# Solving for the biaxial strain in the (001) plane at which BaAg2GeS4 (I-42m) reaches a target volume per atom

The target is a volume per atom of 23.45 Å³ for BaAg2GeS4 (I-42m), within 0.03 Å³. The setting to vary is the biaxial strain in the (001) plane. Each run uses PET-OMat-S+D3(BJ) in UPET. The search is limited to the settings 0, +1, +2 and +3 %.

First run: at 0 %, the value is 23.12 Å³.

The value so far is too low. We know that stretching a crystal usually gives it more volume. The next setting is therefore +2 %. It gives 23.45 Å³. This matches the target of 23.45 Å³ within the tolerance. The search ends after two runs.